The search looks among 12 crystals that contain caesium for one with a Young's modulus of 25.35 GPa, within 0.90 GPa. Candidates are calculated one by one with PET-MAD-S 1.6 in UPET 0.3.1.

The following values of mean nearest-neighbour distance come from earlier calculations on the candidates.

```json
[
  {"candidate": "CsRbCaZnBr6 (F-43m)", "mean nearest-neighbour distance (Å)": 2.889},
  {"candidate": "CsBr (P6_3/mmc)", "mean nearest-neighbour distance (Å)": 3.580},
  {"candidate": "CsSnBrCl2 (P4/mmm)", "mean nearest-neighbour distance (Å)": 3.039},
  {"candidate": "CsKMg2F6 (Fm-3m)", "mean nearest-neighbour distance (Å)": 2.218},
  {"candidate": "CsKPt4Se6 (R3m)", "mean nearest-neighbour distance (Å)": 2.633},
  {"candidate": "Cs2NaScCl6 (Fm-3m)", "mean nearest-neighbour distance (Å)": 2.763},
  {"candidate": "CsNaGeBr6 (F-43m)", "mean nearest-neighbour distance (Å)": 2.697},
  {"candidate": "Cs2AgAsCl6 (Fm-3m)", "mean nearest-neighbour distance (Å)": 2.769},
  {"candidate": "CsYZnTe3 (Cmcm)", "mean nearest-neighbour distance (Å)": 2.930},
  {"candidate": "Cs4SnPb3I12 (Im-3m)", "mean nearest-neighbour distance (Å)": 3.411},
  {"candidate": "CsY2AsC (P4mm)", "mean nearest-neighbour distance (Å)": 2.737},
  {"candidate": "Cs2GePbI6 (P4/m)", "mean nearest-neighbour distance (Å)": 3.224}
]
```

Earlier results for crystals that contain caesium show that those with a larger mean nearest-neighbour distance mostly have a lower Young's modulus. This trend guided the choice of candidates.

The first candidate is CsBr, with a Young's modulus of 7.96 GPa.

This is too low, so a crystal with a smaller mean nearest-neighbour distance is next: Cs4SnPb3I12, at 3.411 Å. It gives 18.94 GPa.

The last two results, joined by a straight line, point to a mean nearest-neighbour distance of about 3.312 Å. Cs2GePbI6, at 3.224 Å, is the closest left and gives 21.70 GPa.

A linear estimate from the last two results gives a mean nearest-neighbour distance of about 2.977 Å. Of the remaining candidates, CsYZnTe3 (2.930 Å) is closest. It yields 32.98 GPa.

By a straight line through the two latest results, the target lies near a mean nearest-neighbour distance of 3.129 Å. The nearest remaining candidate is CsSnBrCl2, with 3.039 Å, which gives 25.97 GPa.

This is the crystal sought. The search took five runs.